## Tuning of ScGaN2 (P3m1) toward a target minimum direct gap by means of the biaxial strain in the (11-20) plane

Runs at different values of the biaxial strain in the (11-20) plane were performed with PBE in Quantum ESPRESSO in order to bring the minimum direct gap of ScGaN2 (P3m1) to 2.081 eV, within 0.020 eV. Only the settings 0, +1, +2 and +3 % could be sampled in the runs.

A first run at 0 % gives 2.188 eV. Since the value at the extreme setting used first was too high, the search was continued on the only remaining side, with +2 %. A value of 1.963 eV was obtained. The last two runs define a straight line that meets the target near +1.0 %. The closest setting that can be used is +1 %, which gives 2.080 eV. Since the deviation from 2.081 eV is within the tolerance, this setting was accepted and the search was terminated after three runs.